We want the biaxial strain in the (001) plane at which FeHSe2 (Pnnm) has a mean nearest-neighbour distance of 1.879 Å, give or take 0.001 Å. I used PBEsol in VASP 6.6.1 to find it. I can only run it at 0, +0.8, +1.6 and +2.4 %.

Starting at 0 %, I got 1.870 Å. Right now the value is too low. Since stretching a crystal usually moves its atoms apart, I moved to +1.6 %. The value there is 1.879 Å. That is close enough to the target of 1.879 Å, and I stopped there.